**Screening crystals of space group C2 for a target longitudinal speed of sound**

The question here is which of 12 crystals of space group C2 has a longitudinal speed of sound of 4.916 km/s, to within 0.060 km/s. I calculated the longitudinal speed of sound of the candidates one after another with EAM, using LAMMPS 22 Jul 2025. Earlier calculations provide the mean nearest-neighbour distance for each of the candidates. These values are collected in the table below.

| candidate | mean nearest-neighbour distance (Å) |
|---|---|
| Ag3Au2Pt | 2.8175 |
| Pd7PtMo4 | 2.7699 |
| W3Mo5 | 2.7322 |
| CoCu | 2.5110 |
| Co4Ag | 2.5072 |
| AgAu2Pt3 | 2.7874 |
| Co3NiCu4 | 2.5044 |
| Pd3Pt5Mo4 | 2.7587 |
| CoNi3Pd2 | 2.5847 |
| FeNi2Pd2Pt | 2.6108 |
| CoNiCu | 2.5034 |
| Pd5Pt3Mo4 | 2.7718 |

Among crystals of space group C2, a larger mean nearest-neighbour distance has in earlier calculations mostly gone together with a lower longitudinal speed of sound, and I relied on this to choose the next candidate. The search opened with CoNiCu, which yielded 5.371 km/s. This is too high, so I turned to a crystal with a larger mean nearest-neighbour distance: CoNi3Pd2, whose mean nearest-neighbour distance is 2.5847 Å. It gave 4.633 km/s. The value falls short of the target. I therefore chose a candidate with a smaller mean nearest-neighbour distance, namely Co4Ag (2.5072 Å), and obtained 4.945 km/s. This agrees with 4.916 km/s within the tolerance, so no further candidates needed to be examined.